**Finding the share of Mn replaced by W at which MnB2 (R-3m) reaches a wanted lattice parameter b**

For MnB2 (R-3m), we ask which share of Mn replaced by W gives a lattice parameter b of 3.010 Å, with a tolerance of 0.004 Å, and answer it with r2SCAN runs in VASP. Runs can be performed at 0, 50, 75 and 100 %, but not at any intermediate setting.

A first run at 50 % gives 2.968 Å. This is too low, and one run does not show which way to go, so we try 75 %, which gives 2.991 Å. By a linear estimate the target lies near 96 %. The nearest setting we can use is 100 %, which gives 3.010 Å. The result falls within the tolerance, and no further runs are needed.